Finding the biaxial strain in the (010) plane that gives TiNb (Cmmm) a chosen density

Our question: at what biaxial strain in the (010) plane does the density of TiNb (Cmmm) reach 6.620 g/cm³, within 0.008 g/cm³? We answer it with PBE calculations in VASP 6.6.1. Keep in mind that we cannot pick any setting we like. Runs exist for 0, +1, +2 and +3 % and nothing else.

First try: 0 %. This gives 6.669 g/cm³.

We are too high at the moment. Recall that stretching a crystal usually lowers its density. This points us to +1 %, which gives 6.616 g/cm³.

The result lies within the tolerance. The search is over after two runs.

An interpolation between runs puts exactly 6.620 g/cm³ at roughly +0.92 %.